We set out to find which of 11 crystals of three elements has a longitudinal speed of sound of 5.03 km/s, within 0.10 km/s, calculating the longitudinal speed of sound with PET-OMat-S in UPET for one candidate at a time. We started from the known mean atomic mass of all candidates, given in the table below.

```
candidate  structure  mean atomic mass (u)
Ga3In4P7         R3m                    63
Cd4SnSe5      I4/mmm                    96
TiNbN           P3m1                    52
YCoO3           Pnma                    39
MgSc2N      P6_3/mmc                    32
AlAgTe2        P-3m1                    98
NiHS2           Cmcm                    31
Ta2Nb3P5       P-6m2                    80
TaNbO4        I4_1md                    56
Ti3NiSi8        Cmmm                    36
Fe3PdIr3          R3                   122
```

The selection was guided by the trend seen earlier for crystals of three elements, in which a higher mean atomic mass mostly comes with a lower longitudinal speed of sound.

A first calculation, for Cd4SnSe5, yielded a longitudinal speed of sound of 3.73 km/s. The result was too low. We therefore chose a candidate with a lower mean atomic mass, Ga3In4P7 with 63 u, and obtained 5.07 km/s. That matches the target of 5.03 km/s, and the search was complete.